**Which biaxial strain in the (001) plane gives CaGa4O7 (C2/c) the minimum direct gap we want**

The question is at which biaxial strain in the (001) plane the minimum direct gap of CaGa4O7 (C2/c) reaches 2.583 eV, within 0.010 eV. I answered it with PBE calculations in VASP. I can only run it at -2, -1, 0, +1 and +2 %.

I started at 0 %. That gives 2.518 eV.
The value is below the target. With a single run the direction is unclear, so I tried +1 %. That gives 2.451 eV.
A straight line through the last two runs reaches the target at about -1.0 %. The nearest available setting is -1 %, which gives 2.582 eV.
This one is within the tolerance. The search is finished.

I have put every run in the table below, in order.

```
strain (%),minimum direct gap (eV)
0,2.518
1,2.451
-1,2.582
```